### Finding a crystal with a required effective electron mass among crystals that contain zinc

This section shows how to search a set of 10 crystals that contain zinc for an effective electron mass of 0.319 mₑ, within 0.010 mₑ. The effective electron mass of each candidate is calculated in turn with PBE in CP2K.

For each candidate, the minimum direct gap is known from earlier calculations and is shown below.

| candidate | minimum direct gap (eV) |
|---|---|
| K6ZnS4 (P6_3mc) | 1.95 |
| LiZnP (half-Heusler) | 1.45 |
| Zn3Pb5SeS7 (P3m1) | 1.18 |
| ZnCd2Se3 (I-4m2) | 0.59 |
| MgZnAl4O8 (F-43m) | 4.29 |
| ZnHgSiS4 (I-4) | 2.03 |
| ZnAl2SiN4 (Pm) | 2.40 |
| SrZn2N2 (P-3m1) | 0.37 |
| ZnCdGe2O6 (R3) | 1.76 |
| Zn7Se3S4 (R3m) | 1.27 |

Among crystals that contain zinc, a larger minimum direct gap has mostly gone together with a larger effective electron mass in earlier results. This helps us decide which candidate to try next.

Our starting candidate is ZnCdGe2O6, whose effective electron mass is found to be 0.180 mₑ. This is too low, so we next choose a crystal with a larger minimum direct gap: ZnAl2SiN4, whose minimum direct gap is 2.40 eV. It gives 0.319 mₑ. This is the crystal we were looking for, and the search ends here after two runs.